Calculations with MACE-MPA-0 in MACE 0.3.16 are used to determine the shear strain between [100] and [010] at which the mean nearest-neighbour distance of ZrHfCN (P2_1/m) equals 2.284 Å, within 0.001 Å. Calculations can be carried out at the following settings only: 0, +1.12, +2.25 and +3.38 %.

The search is begun at +3.38 %, where 2.268 Å is found. The value from the first run, made at a limiting setting, is too low. The search is thus confined to one side, and +2.25 % is tried next, giving 2.276 Å. The linear estimate from the last two runs is about +1.1 %. Since +1.12 % is the nearest available setting, it is chosen, and it gives 2.284 Å. This is within the tolerance, and the search is ended.